Which of the crystals that contain iodine meets a target volume per atom

This search looks for a volume per atom of 33.33 Å³, within 0.80 Å³, among 10 crystals that contain iodine, calculating one candidate at a time with SevenNet-0+D3(BJ) in SevenNet. For guidance, the mean atomic mass of each candidate is given here.

<table>
<tr><th>candidate</th><th>mean atomic mass (u)</th></tr>
<tr><td>BaZrI2O2 (P4mm)</td><td>86</td></tr>
<tr><td>NaI (rock salt)</td><td>75</td></tr>
<tr><td>Bi4S4ICl3 (Pm)</td><td>100</td></tr>
<tr><td>SbI3F8 (P-1)</td><td>55</td></tr>
<tr><td>CuI (zinc blende)</td><td>95</td></tr>
<tr><td>NaMgHI2 (P2/m)</td><td>60</td></tr>
<tr><td>BiSI (Pnma)</td><td>123</td></tr>
<tr><td>AlI3O9 (P6_3)</td><td>42</td></tr>
<tr><td>Cs2InAgI6 (Fm-3m)</td><td>125</td></tr>
<tr><td>CsI (rock salt)</td><td>130</td></tr>
</table>

Among crystals that contain iodine, earlier results link a higher mean atomic mass to a larger volume per atom in most cases. The search uses this.

1. First calculated is BiSI: 29.85 Å³.
2. Too low, so the search moves to a higher mean atomic mass and takes CsI (130 u), which yields 56.76 Å³.
3. A straight line through the last two results puts the target at a mean atomic mass of about 124 u. Of the remaining candidates, Cs2InAgI6 comes nearest, at 125 u, and gives 41.06 Å³.

The search ends without a match. The results so far and the rule that guided the search indicate that the wanted crystal should have a mean atomic mass between 123 u and 125 u, but no untried candidate falls in that range. The closest result was that of BiSI, at 29.85 Å³.